Target transverse speed of sound in crystals that contain silicon

We look for a transverse speed of sound of 2.737 km/s, within 0.100 km/s, among 16 crystals that contain silicon. Each candidate gets its own SevenNet-l3i5 calculation in SevenNet. Each candidate's mean atomic mass is already available. The table shows it:

```
candidate          structure  mean atomic mass (u)
Hf3Si2Ge2SnO16            C2                  46.3
Hf2SiGeO8               Immm                  48.8
NiPd3Pt2Si3             Amm2                  94.7
Si3GeSn2C4               R3m                  44.2
NiRuSiGe                P2_1                  65.1
MoSiGe                  F222                  65.6
RuSi                   P2_13                  64.6
Hf6CoNi3Si6               Cm                  92.2
NiPt3Si3Ge                Pm                 100.1
Si4PbC5                  R3m                  38.0
HfNiIrSi2               Cccm                  97.1
HfCoNiSi2              I-4m2                  70.5
VRuSi           half-Heusler                  60.0
Si11Ge                  P3m1                  31.8
Pd2PtIrSi4                Pm                  89.1
HfSi3S8                 C2/m                  43.3
```

The choice is guided by earlier results. For crystals that contain silicon, a higher mean atomic mass mostly means a lower transverse speed of sound.

For the first candidate, HfCoNiSi2, the transverse speed of sound is 2.455 km/s.

Below target. We move to a lower mean atomic mass and calculate RuSi, at 64.6 u. This gives 2.687 km/s.

This crystal meets the target. No further candidates are needed.